## Finding the biaxial strain in the (0001) plane for a target mean nearest-neighbour distance in Co7Ge4 (P-6m2)

We look for the biaxial strain in the (0001) plane that brings the mean nearest-neighbour distance of Co7Ge4 (P-6m2) to 2.3090 Å (tolerance 0.0005 Å), calculating with LDA in GPAW. Runs are only possible at the settings 0, +0.5, +1 and +1.5 %.

A first run at +1.5 % yields 2.3123 Å. The current result is too high, and stretching a crystal usually moves its atoms apart. The search therefore moves to +1 % and obtains 2.3087 Å. The result lies within the tolerance, and the search ends after two runs.